### NiRuGe2 (P2_1): locating a target mean nearest-neighbour distance as a function of pressure

For NiRuGe2 (P2_1), the pressure yielding a mean nearest-neighbour distance of 2.429 Å to within 0.001 Å is sought. PBE calculations with the unnamed code are used for this purpose. The search was confined to the discrete settings 0, 4, 8 and 12 GPa.

At 0 GPa, a value of 2.445 Å is obtained. 8 GPa was tried next, because the value so far was too high and pressure usually brings the atoms closer together. It gave 2.429 Å. This result is within the tolerance, so the search was concluded.